Target: a mean nearest-neighbour distance of 2.603 Å (within 0.001 Å) for CuPb4Se4S4 (R3m). The biaxial strain in the (0001) plane is varied and each setting is calculated with PBE in VASP. The answer is limited to the computed settings, which are -1.2, 0, +1.2 and +2.4 %.

A first calculation at 0 % yields 2.594 Å.

So far the value is too low. It is known that stretching a crystal usually moves its atoms apart. Accordingly +2.4 % is tried next and yields 2.603 Å. The result meets the target of 2.603 Å within the tolerance. The search is complete.